The task is to find the pressure at which Hf3TiS8 (I-42m) has a band gap of 0.502 eV, to within 0.006 eV. The calculations use PBEsol in GPAW. We can only run the calculation at the following settings: 0, 3, 6 and 9 GPa.

At 0 GPa, the starting point, the result is 0.622 eV. The first run used a setting at one end of the range, and its value came out too high. That leaves only settings on one side, so the next run uses 6 GPa, which gives 0.552 eV. The linear estimate from the two latest results is about 10.3 GPa. The closest setting to that is 9 GPa, which gives 0.503 eV. This is close enough to 0.502 eV, so the search is complete after three runs.

The following table summarises the runs discussed so far, from first to last.

```
pressure (GPa)  band gap (eV)
0                       0.622
6                       0.552
9                       0.503
```